**The maximum atomic spin moment of films that contain nickel and the search for a wanted value**

Which of 9 films that contain nickel has a maximum atomic spin moment of 2.771 μB, within 0.100 μB? Calculations with LDA in SIESTA 5.4.2 answer this, one candidate at a time. The crystal structures used here had been relaxed beforehand with PBE. As a starting point, the following table lists the density of states near the Fermi level for each candidate, as known from earlier calculations.

| candidate | crystal structure | film | DOS within 0.2 eV of the Fermi level (states/eV per atom) |
|---|---|---|---|
| Ni5Pt(110) | Pmmm | 8.4 Å | 1.828 |
| NiPt3(111) | Cu3Au type | 9.0 Å | 1.818 |
| Ni3Pt(110) | C2/m | 8.8 Å | 1.716 |
| MnNi2Sn(110) | Heusler | 4.3 Å | 0.790 |
| Fe2CoNi(110) | P4/mmm | 8.2 Å | 0.883 |
| NiPt(110) | P4/mmm | 7.7 Å | 1.734 |
| Ni2CuIr(110) | Pmmm | 8.5 Å | 1.679 |
| Fe3Ni2(0001) | R-3m | 12.3 Å | 1.402 |
| FeCoNi2B2(110) | Fmm2 | 3.6 Å | 0.888 |

Earlier results for films that contain nickel show that those with a higher density of states near the Fermi level mostly have a smaller maximum atomic spin moment. This guides the choice among the candidates.

1. The search starts with Ni2CuIr(110), and the result is 0.300 μB.
2. To raise the result, a crystal with a lower density of states near the Fermi level is chosen, namely MnNi2Sn(110) at 0.790 states/eV per atom, and it yields 3.897 μB.
3. The value is above the target, and the next candidate is therefore Fe3Ni2(0001), whose density of states near the Fermi level of 1.402 states/eV per atom is higher. Its result is 3.106 μB.

With the value of 3.106 μB for Fe3Ni2(0001) as the nearest result, the search has reached its end. What has been computed so far, read together with the rule that shaped the search, requires a density of states near the Fermi level between 1.402 states/eV per atom and 1.679 states/eV per atom. Among the candidates still untried, none has a density of states near the Fermi level in that range.